Which of 10 crystals of four elements has a mean nearest-neighbour distance of 2.4291 Å, to within 0.0400 Å? The mean nearest-neighbour distance is calculated with r2SCAN in VASP, one candidate at a time. Each candidate's mean atomic mass is known beforehand. The values are as follows.

| candidate | mean atomic mass (u) |
|---|---|
| Zr3SiGe2N8 (Pm) | 40 |
| Cs4GePb3Br12 (Im-3m) | 109 |
| ZrHfGe2O6 (Pmm2) | 51 |
| AlAuTeSe (P4mm) | 108 |
| Sc2GeTe2S2 (Imm2) | 69 |
| Mg2CdTe2Se (P3m1) | 83 |
| Zr10AlGaSb6 (P-31m) | 97 |
| Zr5HfC3N3 (Cm) | 59 |
| NaLiTa2O6 (P4/mmm) | 49 |
| GaIn3Te3Se (Immm) | 109 |

Among crystals of four elements, a higher mean atomic mass has mostly gone with a larger mean nearest-neighbour distance in earlier results. The search uses this as a guide, within crystals of four elements. NaLiTa2O6 is calculated first and gives 2.1341 Å. Since the value is too low, Sc2GeTe2S2 is chosen for its higher mean atomic mass of 69 u. Its result is 2.5809 Å. A straight line through the two latest results meets the target at a mean atomic mass of about 62 u. Zr5HfC3N3 (59 u) is the nearest still untried, and it gives 2.3003 Å. Nothing suitable turned up in three runs. The guiding rule, applied to the results to date, places the mean atomic mass between 59 u and 69 u. No untested candidate lies in that interval. The closest value was that of Zr5HfC3N3, at 2.3003 Å.